This search looked for the biaxial strain in the (0001) plane at which MnNi (R-3m) had a density of states near the Fermi level of 1.54 states/eV per atom, within 0.01 states/eV per atom. All runs used PBE in SIESTA 5.4.2. All structures used here had first been relaxed with LDA. Calculations were possible only at -3, -1.5, 0, +1.5 and +3 %, so the search was restricted to these settings.

A first run was made at 0 %. It gave 1.59 states/eV per atom.

The value was above the target. Since a single run gave no direction, we tried -3 % next, which gave 1.54 states/eV per atom. That result was close enough to 1.54 states/eV per atom, so the search stopped after two runs.